# Matching a target density of states near the Fermi level across films that contain cobalt

The goal is a density of states near the Fermi level of 1.047 states/eV per atom, within 0.030 states/eV per atom, among 11 films that contain cobalt. We calculate candidates one by one with LDA in the unnamed code.

Previous calculations supply the mean nearest-neighbour distance for all candidates. We list them here.

```
candidate	crystal structure	film	mean nearest-neighbour distance (Å)
Co2MoB4(001)	Immm	6.2 Å	1.91
FeCo2Pt(010)	C2/m	5.2 Å	2.37
Fe3CoNiPt(11-20)	P3m1	7.9 Å	2.35
CoRe3(10-10)	P6_3/mmc	9.2 Å	2.57
Al2CoCu(010)	Cmmm	5.6 Å	2.36
Co2Ni2Pd(110)	I4mm	5.3 Å	2.39
Co3Pd2PtO6(100)	C2/m	12.7 Å	1.84
Co3Pd2PtSeO5(100)	–	13 Å, Se at the surface	1.92
FeCo2Pt3(11-20)	–	8 Å, Fe at the surface	2.51
CoGe(100)	C2/m	5.6 Å	2.31
Co3Pd2PtSO5(100)	–	13 Å, S at the surface	1.90
```

The choice of candidates follows earlier results for films that contain cobalt, in which those with a larger mean nearest-neighbour distance mostly show a higher density of states near the Fermi level. The first candidate is Co2Ni2Pd(110), and its density of states near the Fermi level comes out as 1.444 states/eV per atom. Too high, so we pick Co3Pd2PtSeO5(100), with a smaller mean nearest-neighbour distance of 1.92 Å, and get 0.407 states/eV per atom. We need a higher result, so we take FeCo2Pt(010), with a larger mean nearest-neighbour distance of 2.37 Å. The calculation gives 1.161 states/eV per atom. Fitting a straight line to the last two results gives about 2.30 Å for the mean nearest-neighbour distance. The closest candidate left is CoGe(100) (2.31 Å), which yields 0.820 states/eV per atom. A straight line through the last two results puts the target at a mean nearest-neighbour distance of about 2.35 Å. Of the crystals left, Fe3CoNiPt(11-20) comes nearest, with 2.35 Å. It gives 1.038 states/eV per atom. So this crystal is the one we look for, found after five runs.